## Finding a crystal with a given surface energy among films that contain indium

Task: find which of 12 films that contain indium had a surface energy of 0.42 J/m², within 0.02 J/m². The surface energy was calculated with SevenNet-l3i5 in SevenNet, one candidate at a time.

The mean nearest-neighbour distance of each candidate was already known from earlier calculations:

```
candidate           crystal structure    film  mean nearest-neighbour distance (Å)
AlGaInAs3(11-20)                 P3m1   8.3 Å                               2.4968
GaInBi2(001)                 P4_2/nmc   9.9 Å                               2.9797
GaInSbP(11-20)                   P3m1   8.5 Å                               2.5219
YScInN3(110)                     I4mm   4.7 Å                               2.2337
GaIn2SbAs2(11-20)                P3m1   6.6 Å                               2.5938
AlGaIn2As4(010)                    Cm   6.2 Å                               2.5218
Al3In2As3P2(11-20)                R3m   8.2 Å                               2.4526
Ga2InAs3(010)                    Imm2  12.5 Å                               2.4992
InCuSe2(110)                    I-42d   8.3 Å                               2.4423
Ga3InAs2P2(010)                    Cm  10.0 Å                               2.4122
InGaZnO4(11-20)                   R3m   6.6 Å                               1.9598
LaInCu2O4(010)                   C2/m   7.3 Å                               1.9203
```

Earlier results for films that contain indium showed that those with a larger mean nearest-neighbour distance mostly had a lower surface energy. This guided the choice of candidates.

The first crystal calculated was AlGaIn2As4(010), with a result of 0.52 J/m². Result too high. Moved to a larger mean nearest-neighbour distance with GaIn2SbAs2(11-20) (2.5938 Å): 0.43 J/m². Its result lay within the tolerance, so this was the crystal looked for. The search ended after two runs.